## A target volume per atom among crystals that contain phosphorus

We ask which of 9 crystals that contain phosphorus has a volume per atom of 33.3 Å³, within 0.4 Å³. We compute the volume per atom for one candidate at a time with PET-MAD-S 1.6 in UPET 0.3.1.

The table below lists the known mean atomic mass of each candidate.

| candidate | structure | mean atomic mass (u) |
|---|---|---|
| Al6SbAsP4 | Cm | 40.2 |
| SrFe2P2 | I4/mmm | 52.3 |
| Ga2AsP | F-43m | 61.3 |
| NbP | P6_3/mmc | 61.9 |
| Zn2Pb2SbAsP2 | P1 | 100.5 |
| LuYP4C4 | P4/m | 43.6 |
| B5SbAsP3 | R3m | 34.4 |
| Pb6As3P | R-3m | 149.9 |
| InPS4 | I-4 | 45.7 |

The choice of candidates follows a trend in earlier results for crystals that contain phosphorus. There, a higher mean atomic mass mostly comes with a larger volume per atom.

The first candidate is InPS4. Its volume per atom comes out as 25.2 Å³.

The result undershoots. A higher mean atomic mass should help, so we take Zn2Pb2SbAsP2 (100.5 u). It returns 26.6 Å³.

Since the value is below the target, we try Pb6As3P, with a higher mean atomic mass of 149.9 u. This gives 33.2 Å³.

With this result inside the tolerance, the search identifies this crystal and stops.